Using PBEsol in Quantum ESPRESSO, we searched for the biaxial strain in the (0001) plane giving an in-plane stress of -4.11 GPa for WMoN2 (P-3m1), to within 0.70 GPa. The search was limited to the settings for which runs were possible, namely -1, -0.5, +0.5 and +1 %.

The search began at +1 %, with a result of 6.74 GPa. Because more stretching needs more tensile stress, and the value so far was too high, we moved to +0.5 %. It gave 3.45 GPa.

Following a straight line through the previous two runs to about -0.65 %, we ran at the nearest setting, -0.5 %, and obtained -3.66 GPa. That result lay close enough to the target of -4.11 GPa, so no further runs were made.